The question addressed here is at which pressure the entropy at 298 K of PdO (P4_2/mmc) comes to 19.17 J/(K·mol of atoms), allowing a deviation of 0.07 J/(K·mol of atoms). Calculations with PBEsol, run in Quantum ESPRESSO, are used to answer it. Because runs are possible only at 0, 5, 10 and 15 GPa, any setting outside this list lies beyond what the data set can address.

The initial run is made at 0 GPa and gives 20.20 J/(K·mol of atoms).

The search began at one end of the settings, where the result turned out too high. Only one direction was left open after that, and the following run, at 10 GPa, gave 19.29 J/(K·mol of atoms).

The previous step was in the right direction but too small. A run further on, at 15 GPa, returns 18.96 J/(K·mol of atoms).

Between the neighbouring settings 10 GPa and 15 GPa the result passes the target of 19.17 J/(K·mol of atoms), but neither of them lands within the tolerance, and no setting satisfies the search. The nearest result belongs to 10 GPa, with 19.29 J/(K·mol of atoms). Interpolating linearly between the two gives an estimate of about 11.8 GPa.